Here the aim is to adjust the strain along [100] under uniaxial stress until the density of Zr2Ti2CrN5 (Immm) comes within 0.007 g/cm³ of 6.350 g/cm³. Each run is a calculation with PBEsol in VASP. Only the settings 0, +1.5, +3 and +4.5 % are available for the calculations.

Our starting point is 0 %, which gives 6.441 g/cm³. The value so far is too high. We know that stretching a crystal usually lowers its density, so the next setting to try is +1.5 %. It gives 6.393 g/cm³.

A straight line through the last two results reaches the target at about +2.8 %. The nearest available setting is +3 %, which gives 6.346 g/cm³. The value agrees with the target of 6.350 g/cm³ within the tolerance, which concludes the search after three runs.